Calculations with PET-MAD-S 1.6+D3(BJ) in UPET, made for one candidate at a time, are used to identify which of 15 crystals that contain gallium has a shear modulus of 29.29 GPa, within 1.00 GPa. Values of the mean nearest-neighbour distance, taken from earlier calculations, are shown for every candidate in the table.

| candidate | structure | mean nearest-neighbour distance (Å) |
|---|---|---|
| GaIn5P6 | P-4m2 | 2.501 |
| GaCd2AgS4 | I-42m | 2.374 |
| GaInAs2 | P-4m2 | 2.506 |
| Ga4Te3Se | P-3m1 | 2.522 |
| Ga2InSb3 | P3m1 | 2.680 |
| GaSe | P-6m2 | 2.448 |
| AlGaIn4As6 | Cm | 2.505 |
| Al4GaAs5 | Imm2 | 2.445 |
| Ga7InSb8 | P3m1 | 2.653 |
| GaP | wurtzite | 2.346 |
| Sc4AlGaN6 | Pmmn | 2.131 |
| Ga2SeS | Cm | 2.362 |
| Ga2In2SbAsP2 | Pm | 2.451 |
| Ga5AsP4 | R3m | 2.354 |
| GaInSe2 | R3m | 2.558 |

For crystals that contain gallium, earlier results indicate that the shear modulus is mostly lower where the mean nearest-neighbour distance is larger. This trend guides the choice.

1. Calculation begins with Ga2InSb3, which gives 26.05 GPa.
2. The value is below the target. Moving to a smaller mean nearest-neighbour distance, the search turns to Ga7InSb8 (2.653 Å), which gives 28.75 GPa.

The result matches the target of 29.29 GPa within the tolerance, so this is the crystal that was looked for.